This search determines the biaxial strain in the (010) plane that brings the band gap of WMoSe3S (Pmn2_1) to 0.91 eV (tolerance 0.01 eV). Each run is a GFN1-xTB calculation in tblite. Crystal structures were taken from earlier PBE+D3(BJ) relaxations. Runs are available only at -1, -0.5, 0, +0.5 and +1 %.

We begin at -1 % and obtain 1.03 eV.

With the first run at an end of the range and its result too high, the remaining candidates lie on one side. 0 % is run next and gives 0.91 eV. The result matches the target of 0.91 eV within the tolerance, so the search stops after two runs.